# Finding a crystal with a chosen density among crystals that contain tantalum

The task is to pick, from 10 crystals that contain tantalum, a crystal whose density is 14.4 g/cm³, give or take 0.3 g/cm³. Each candidate is calculated in turn with optB88-vdW, using SIESTA. For each candidate, the mean atomic mass is already available. The table below lists it.

| candidate | structure | mean atomic mass (u) |
|---|---|---|
| TaMoN2 | Imm2 | 76.2 |
| TaWTe4 | P-6m2 | 145.9 |
| Ta2CdO6 | C2/m | 63.4 |
| KTaO3 | cubic perovskite | 53.6 |
| Ta5WC6 | C2/m | 96.7 |
| TaSbN2O | Fmmm | 69.3 |
| TaWMoP3 | Amm2 | 92.3 |
| TaReMoP3 | Amm2 | 92.7 |
| TaMoS4 | R3m | 67.5 |
| TaC | rock salt | 96.5 |

Let us use what is already known about crystals that contain tantalum. For these crystals, earlier results show that a higher mean atomic mass mostly comes with a higher density, and this helps us decide which candidate to try.

First we take TaMoN2, for which the density is 11.9 g/cm³. Too low. So the next pick has a higher mean atomic mass. Ta5WC6, with 96.7 u, gives 14.4 g/cm³. We can stop here: this crystal meets the target of 14.4 g/cm³.